### Biaxial strain in the (0001) plane needed for the target strain normal to the plane of In2SbAs (R3m)

The task is to find the biaxial strain in the (0001) plane giving In2SbAs (R3m) a strain normal to the plane of 0.7 %, to within 0.1 %. Runs are done with PET-OMat-S in UPET. At present, runs can be done only at -2.4, -1.2, +1.2 and +2.4 %.

Run 1 at -2.4 % gives 1.5 %.
The value so far is too high. Since a crystal that is stretched in a plane usually gets thinner across it, the next run used -1.2 %, which gave 0.7 %.
This is within tolerance of the target, so the search ends.